# Exercise: finding a wanted density of states near the Fermi level among films that contain zirconium

There are 14 candidates, all of them films that contain zirconium. We want one with a density of states near the Fermi level of 0.993 states/eV per atom, accurate to 0.030 states/eV per atom. The calculations use LDA, run in SIESTA.

Before starting, we collect the mean nearest-neighbour distance of each candidate. These results come from earlier calculations and appear in the table below.

| candidate | crystal structure | film | mean nearest-neighbour distance (Å) |
|---|---|---|---|
| ZrTiSi2(100) | Pmn2_1 | 9.2 Å | 2.4839 |
| Zr3Si2(100) | – | 11 Å, Si at the surface | 2.6054 |
| ZrAlRh2(110) | – | 8 Å, Zr at the surface | 2.5630 |
| ZrTiZn(001) | – | 11 Å, Zr at the surface | 2.7274 |
| Zr9Si4As2(100) | – | 11 Å, As at the surface | 2.6529 |
| Zr9Ga2Si4(100) | – | 11 Å, Ga at the surface | 2.6413 |
| ZrNi(001) | – | 8 Å, Ni at the surface | 2.4939 |
| ZrNiSi2(010) | Pmn2_1 | 11.4 Å | 2.4086 |
| Zr3CN2(010) | Immm | 9.3 Å | 2.1965 |
| Zr9Si4C2(100) | – | 11 Å, C at the surface | 2.3959 |
| ZrAg(001) | P4/nmm | 6.5 Å | 2.8374 |
| Zr2NiSi(001) | – | 8 Å, Si at the surface | 2.5167 |
| ZrIr3(111) | Cu3Au type | 6.9 Å | 2.7052 |
| Zr2AlNi(001) | – | 8 Å, Al at the surface | 2.5463 |

We can use a trend found in earlier results for films that contain zirconium. In these crystals, the density of states near the Fermi level is mostly higher where the mean nearest-neighbour distance is larger. That guides our choice.

The search begins with Zr9Si4As2(100), which gives 1.059 states/eV per atom. That value is too high. A smaller mean nearest-neighbour distance should help, so we try Zr9Ga2Si4(100) (2.6413 Å). The result is 1.029 states/eV per atom. Too high. Next comes Zr3Si2(100), with a smaller mean nearest-neighbour distance of 2.6054 Å. It yields 0.987 states/eV per atom. The result agrees with the target 0.993 states/eV per atom within the tolerance. The search ends with this crystal after three runs.